To find the biaxial strain in the (001) plane at which the volume per atom of ZnCdO2 (Cm) comes to 14.674 Å³ (within 0.020 Å³), I did a series of PBE calculations with VASP. Runs are possible at -1.5, -0.75, 0, +0.75 and +1.5 % and at no setting in between.

The first run, at 0 %, gave 14.582 Å³. With the current value too low, and given that stretching a crystal usually gives it more volume, the sensible next step was +1.5 %. It produced 14.756 Å³. A linear estimate from the last two runs gives about +0.79 %. Running at +0.75 %, the nearest setting available, gave 14.671 Å³. That was close enough, so the search ended after three runs.